# Finding a target minimum direct gap for AlGaIn3P5 (Imm2) by varying the shear strain between [100] and [010]

We want to find the shear strain between [100] and [010] at which AlGaIn3P5 (Imm2) has a minimum direct gap of 1.164 eV, allowing 0.006 eV either way. Each run is a calculation with AM05 in SIESTA. Before these calculations, the crystal structures had been relaxed with a different method, r2SCAN. Runs are available at 0, +1.8, +3.6 and +5.4 % and at no other settings.

Starting at 0 %, the calculation returns 1.241 eV. The value from the first run, made at the end of the range, is too high. The remaining settings all lie on one side, so +3.6 % comes next. It yields 1.160 eV. This result is close enough to the target, so the search stops after two runs. Interpolated between the runs, the setting for exactly 1.164 eV is about +3.42 %.